Which of 11 crystals that contain copper has a maximum zone-centre phonon frequency without LO shift of 276 cm⁻¹, within 20 cm⁻¹? To answer this, candidates are calculated one after another using SevenNet-0 in SevenNet 0.13.0.

Earlier calculations give the following values of mean nearest-neighbour distance for the candidates.

| candidate | structure | mean nearest-neighbour distance (Å) |
|---|---|---|
| CuBiC2O6 | R-3 | 1.504 |
| CoCu | P2/m | 2.475 |
| Al3NiCu | P3m1 | 2.442 |
| Cu2NF | P-4m2 | 1.947 |
| Al2NiCuPt | P3m1 | 2.465 |
| CuIrWMo | Pmm2 | 2.653 |
| CuAuSn2 | Pmma | 2.709 |
| Ti2CoCu | P4/mmm | 2.580 |
| In2Cu3Sb | Amm2 | 2.695 |
| ScAlCu2O4 | P2/m | 1.894 |
| ThKCuS3 | Cmcm | 2.576 |

For crystals that contain copper, previous results indicate that the maximum zone-centre phonon frequency without LO shift is mostly lower where the mean nearest-neighbour distance is larger, and the search makes use of this. A first calculation, for CuIrWMo, returns 208 cm⁻¹. The value falls short of the target, so the next candidate should have a smaller mean nearest-neighbour distance. ThKCuS3, at 2.576 Å, gives 305 cm⁻¹. A straight line through the two most recent results gives an estimated mean nearest-neighbour distance of 2.599 Å for the target. Ti2CoCu, whose mean nearest-neighbour distance of 2.580 Å is the nearest available, gives 224 cm⁻¹. No crystal meeting the requirement was identified. The results gathered so far, together with the selection rule, indicate a mean nearest-neighbour distance in the range 2.576 Å to 2.580 Å. There is no untried candidate in that range. Of the crystals examined, ThKCuS3 came nearest, at 305 cm⁻¹.